Finding the volume per atom that gives In (diamond) a chosen pressure

At what volume per atom does the pressure of In (diamond) come to -0.9 GPa, give or take 0.1 GPa? This search answers the question with BLYP calculations run in VASP 6.6.1. Runs are available at 37.65, 39.361, 41.073, 44.495, 46.206 and 47.918 Å³ and at no other settings.

Starting at 37.65 Å³, we get a result of 2.3 GPa.

The value obtained so far is too high. Since a smaller volume means a higher pressure, the next run uses 39.361 Å³, which gives 1.2 GPa.

Fitting a straight line through the last two runs, we expect the target near 42.6 Å³. The closest setting available is 41.073 Å³, and there the result is 0.5 GPa.

A straight line through the last two runs reaches the target at about 44.5 Å³. The nearest available setting is 44.495 Å³, which gives -0.5 GPa.

From the last two results, a linear estimate places the target at roughly 45.9 Å³. The run at 46.206 Å³, the nearest available setting, yields -0.9 GPa.

The result is close enough to the target of -0.9 GPa, and no further runs are needed.